The question addressed here is at which biaxial strain in the (0001) plane the in-plane stress of ReMoSe2S2 (P-6m2) reaches -0.894 GPa, within 0.200 GPa, and calculations with VASP at the PBE+D3(BJ) level are used to answer it. In practice this question can only be addressed at -1, -0.5, +0.5 and +1 %, since these are the only settings at which runs are possible.

The opening run is made at -1 % and returns -1.958 GPa. The result so far was too low, and since more stretching needs more tensile stress, the next run used -0.5 %, which gave -0.912 GPa. Since this meets the target of -0.894 GPa within the tolerance, the search ended here, having required two runs in all.